For Lu2ScAlO6 (C2/m), the strain along [010] under uniaxial stress giving a uniaxial stress of -8.006 GPa (within 0.800 GPa) is determined by PBEsol calculations in the unnamed plane-wave code. Runs can be made at -3, -1.5, +1.5 and +3 % and at no other settings.

A first run at -1.5 % gives -3.925 GPa.

The result so far is too high. The search continues on the side indicated by the fact that more stretching needs more tensile stress, with -3 % giving -8.040 GPa. This lies within the tolerance, and the search is complete.